Finding a given band gap among crystals that contain silicon

The aim is to identify, among 12 crystals that contain silicon, a crystal with a band gap of 3.7 eV within 0.2 eV, calculating the band gap of one candidate after another with r2SCAN in the unnamed code. Earlier calculations have already provided the mean nearest-neighbour distance of every candidate, summarised in the table that follows.

```
candidate   structure  mean nearest-neighbour distance (Å)
Sc2Si           P-62m                                 2.81
Si2N2O         Cmc2_1                                 1.66
Ti2Si           P-62m                                 2.58
LaSiO            R-3m                                 2.41
ThOsSi3          I4mm                                 2.51
Si4GeC5          P3m1                                 1.89
Ti3TaSi4         Pmm2                                 2.66
SiC            P6_3mc                                 1.88
Li2SiF6          P321                                 1.75
TiSi2            Cmcm                                 2.49
TiSi2            Fddd                                 2.53
ZnSiSbAs   I2_12_12_1                                 2.47
```

For crystals that contain silicon, earlier calculations indicate that where the mean nearest-neighbour distance is larger, the band gap is mostly smaller. This trend steers the search.

The first candidate is ThOsSi3, with a calculated band gap of 0.0 eV.

That is too low, so a crystal with a smaller mean nearest-neighbour distance is chosen next: Si4GeC5, whose mean nearest-neighbour distance is 1.89 Å. It gives 2.0 eV.

Since the result lies below the target, the next candidate should have a smaller mean nearest-neighbour distance. The crystal Li2SiF6, with 1.75 Å, gives 9.6 eV.

The last two results, taken on a straight line, point to a mean nearest-neighbour distance of about 1.86 Å, so SiC is chosen, whose mean nearest-neighbour distance of 1.88 Å is closest among those left. It gives 2.6 eV.

The search ends here without a match. Taken together, the results so far and the rule that guided the search place the mean nearest-neighbour distance of the wanted crystal between 1.75 Å and 1.88 Å, yet none of the untried candidates falls in that range. The closest value found was that of SiC, at 2.6 eV.